# In6As5N (P31m): volume per atom as controlled by biaxial strain in the (0001) plane

Using r2SCAN in VASP, the biaxial strain in the (0001) plane was adjusted from run to run to bring the volume per atom of In6As5N (P31m) to 26.029 Å³, within 0.090 Å³. The available settings are limited to -2.4, -1.2, 0, +1.2 and +2.4 %.

Run 1 is at -1.2 % and gives 25.375 Å³.
The current value is too low, and stretching a crystal usually gives it more volume. The search therefore continued with 0 %, which produced 25.834 Å³.
That moved towards the target without reaching it. Going further, to +1.2 %, yields 26.271 Å³.
Between the neighbouring settings 0 % and +1.2 % the result passes through 26.029 Å³, but no available setting lands within the tolerance. The best is 0 %, which gave 25.834 Å³. By linear interpolation the target would be reached at about +0.5 %.